# Memo: which of the crystals that contain magnesium meets the wanted minimum direct gap

This memo covers a search through 9 crystals that contain magnesium for a minimum direct gap of 3.047 eV, with a tolerance of 0.040 eV. I run PBE0@PBE calculations in GPAW on one candidate at a time. Before these calculations, all structures had been relaxed with PBEsol. The mean atomic mass is already known for every candidate and is listed below.

| candidate | mean atomic mass (u) |
|---|---|
| MgZn2CdSe4 (Pm) | 72.92 |
| MgZn3O4 (P3m1) | 35.56 |
| Mg2ZnCdS4 (P3m1) | 44.33 |
| Mg2TeS (P3m1) | 52.07 |
| MgAgBO3 (P6_3/mmc) | 31.83 |
| MgCd2Se3 (Imm2) | 81.01 |
| MgCdS2 (P-4m2) | 50.21 |
| SrMg2As2 (P-3m1) | 57.21 |
| MgCdS2 (R3m) | 50.21 |

Earlier results for crystals that contain magnesium show that those with a higher mean atomic mass mostly have a smaller minimum direct gap. This relation guides the choice among the candidates. The first candidate is MgCd2Se3, with a minimum direct gap of 2.735 eV. The value lies below the target, which points to a lower mean atomic mass. The next candidate is MgZn2CdSe4, with 72.92 u, and it yields 2.982 eV. Below the target, so next comes SrMg2As2, whose mean atomic mass is lower at 57.21 u. It gives 2.974 eV. With SrMg2As2 the result moved away from the target. So mean atomic mass alone does not settle it, and I continue. Since the result is below the target, I picked a crystal with a lower mean atomic mass: Mg2TeS, at 52.07 u. It gives 3.039 eV. That is within tolerance of the target, so this is the crystal the search was for.